# Finding the strain along [11-20] under uniaxial stress that gives CdCl2 (R-3m) the minimum direct gap I want

The aim is to locate the strain along [11-20] under uniaxial stress for which the minimum direct gap of CdCl2 (R-3m) comes to 3.283 eV within 0.005 eV, using PBE+D4 in CP2K. Runs are only possible at 0, +0.8, +1.6 and +2.4 %, so the answer has to come from one of those settings.

Starting at 0 %, the calculation yields 3.380 eV. The first run used the setting at the very end of the range, and its result was too high, so the search continued with the settings on the only side left, beginning with +1.6 %. It gave 3.315 eV. A straight line through the last two runs reaches the target at about +2.39 %. The nearest available setting is +2.4 %, which gives 3.282 eV. That falls within the tolerance, so no further runs are needed.